### Finding a crystal with a given surface energy among films with (10-10) faces

The aim is to find which of 12 films with (10-10) faces has a surface energy of 0.698 J/m², within 0.060 J/m². The surface energy is calculated with PBE in VASP 6.6.1, one candidate at a time.

For each candidate, the mean nearest-neighbour distance has been computed before. The following table lists these values.

| candidate | crystal structure | film | mean nearest-neighbour distance (Å) |
|---|---|---|---|
| AuPt(10-10) | R-3m | 6.6 Å | 2.755 |
| AgAu(10-10) | R-3m | 4.2 Å | 2.848 |
| MnTe(10-10) | NiAs type | 7.3 Å | 2.758 |
| TiPdGe(10-10) | P-62m | 9.6 Å | 2.568 |
| Lu(10-10) | hcp | 15.2 Å | 3.363 |
| TiNb2CN2(10-10) | P-3m1 | 8.1 Å | 2.043 |
| GaAlN2(10-10) | R-3m | 3.4 Å | 1.917 |
| Ni2Ge(10-10) | P6_3/mmc | 3.5 Å | 2.364 |
| Ni2Pd(10-10) | CdI2 type | 9.1 Å | 2.457 |
| CuAuSb2(10-10) | P-3m1 | 7.5 Å | 2.662 |
| CdSn2Te3(10-10) | P-3m1 | 15.5 Å | 2.997 |
| InP(10-10) | wurtzite | 7.3 Å | 2.522 |

The search is guided by a trend seen in earlier results for films with (10-10) faces, where a larger mean nearest-neighbour distance mostly comes with a lower surface energy. The search starts with AuPt(10-10). Its calculated surface energy is 1.215 J/m². To bring the value down toward the target, we move to a larger mean nearest-neighbour distance with AgAu(10-10), whose mean nearest-neighbour distance is 2.848 Å. Its result is 0.787 J/m². Since the last result is too high, CdSn2Te3(10-10) is chosen next for its larger mean nearest-neighbour distance of 2.997 Å. The calculation gives 0.231 J/m². What the results and the search rule suggest is a crystal with a mean nearest-neighbour distance from 2.848 Å to 2.997 Å. No candidate that has not yet been tried lies in that interval. The search is therefore closed after three runs without a match, and the closest value reached was that of AgAu(10-10), at 0.787 J/m².